Using Quantum ESPRESSO with AM05, candidates among 9 crystals of space group P3m1 that contain sulfur are calculated one by one until one has a minimum direct gap of 2.276 eV, within 0.080 eV.

From previous calculations, the volume per atom of each candidate is listed below.

```
candidate   volume per atom (Å³)
MgHgS2                     24.23
Cd3HgSeS3                  26.10
MgCdS2                     23.92
Mg3HgSeS3                  24.38
ZnBeS2                     16.75
Mg2Hg2SeS3                 25.11
MgZn3S4                    20.05
MgZnS2                     20.97
Zn2Hg2SeS3                 23.20
```

Earlier results for crystals of space group P3m1 that contain sulfur show that those with a larger volume per atom mostly have a smaller minimum direct gap. This guides the choice. Starting with Mg2Hg2SeS3, the minimum direct gap comes out at 0.492 eV. The result lies below the target. The next candidate therefore has a smaller volume per atom: MgZn3S4, at 20.05 Å³, which gives 2.277 eV. Close enough to 2.276 eV, so this crystal is the answer. Stopped after two runs.